The task: among 9 crystals that contain tantalum, find one with a density of states near the Fermi level of 0.226 states/eV per atom, give or take 0.020 states/eV per atom. Each candidate is calculated separately with LDA, using PySCF. A relaxation with PBE provided the crystal structures for these calculations. We already know the mean atomic mass of every candidate, as listed below.

```
candidate  structure  mean atomic mass (u)
TaV             Cmmm                 115.9
ZrTa2Si6        C222                  69.1
TaN        NiAs type                  97.5
TiTa2Si6        C222                  64.3
TaN         wurtzite                  97.5
TaPbSe2        P-6m2                 136.5
Ta2SiGe         Pmmm                 115.7
TaN        rock salt                  97.5
Ta3AgW4           Pm                 173.3
```

To choose the next candidate, we use a trend from earlier results for crystals that contain tantalum: where the mean atomic mass is higher, the density of states near the Fermi level is mostly higher too.

Starting with TaN (rock salt), we get 0.389 states/eV per atom. That's above the target. Next is ZrTa2Si6, whose mean atomic mass is lower at 69.1 u, and it gives 0.207 states/eV per atom. This crystal meets the target, and we have found it after two runs.